Searching crystals that contain aluminium for a target net spin moment per atom

Among 14 crystals that contain aluminium, we seek one with a net spin moment per atom of 0.36 μB, allowing a deviation of 0.03 μB. Each candidate is calculated separately with PBE, using GPAW. The crystal structures used here had already been relaxed with PBEsol before these calculations were run. Values of the density of states near the Fermi level for all candidates, taken from earlier calculations, appear in the following table.

| candidate | DOS within 0.2 eV of the Fermi level (states/eV per atom) |
|---|---|
| AlFeCu3Pd3 (P-4m2) | 0.585 |
| MnAl5Co2AuPt (Pm) | 0.437 |
| AlRuSb2O6 (C2/m) | 0.349 |
| Al2CoAg (P4/mmm) | 0.319 |
| MnAl2FeSn2 (P-4m2) | 0.677 |
| MnAl5Co2NiPt (Pm) | 0.493 |
| MnAlFeCo (F-43m) | 0.982 |
| Mn6ZnAlC2 (P4/mmm) | 0.787 |
| AlFe3B (Pm-3m) | 0.692 |
| Mn2AlAs3 (P-6m2) | 0.649 |
| CrAlCo2 (Heusler) | 0.910 |
| MnAlGe (P4/nmm) | 0.504 |
| LaMnAl2 (P4/mmm) | 0.879 |
| Al5Cu2IrRu (Pmm2) | 0.657 |

Since earlier results for crystals that contain aluminium show that those with a higher density of states near the Fermi level mostly also have a larger net spin moment per atom, the density of states near the Fermi level served as a guide in choosing the next candidate. Calculating Al5Cu2IrRu first yields a net spin moment per atom of 0.08 μB. The result is too low. A crystal with a higher density of states near the Fermi level is chosen next, namely Mn6ZnAlC2, with 0.787 states/eV per atom, and the calculation gives 0.92 μB. The last two results, joined by a straight line, point to a density of states near the Fermi level of about 0.700 states/eV per atom. Since AlFe3B comes nearest among those left, with 0.692 states/eV per atom, it is calculated next and gives 0.81 μB. The result is too high. A crystal with a lower density of states near the Fermi level is chosen next, namely MnAl2FeSn2, with 0.677 states/eV per atom, and the calculation gives 0.37 μB. With this the search ended, since this crystal meets the target of 0.36 μB, after four runs in total.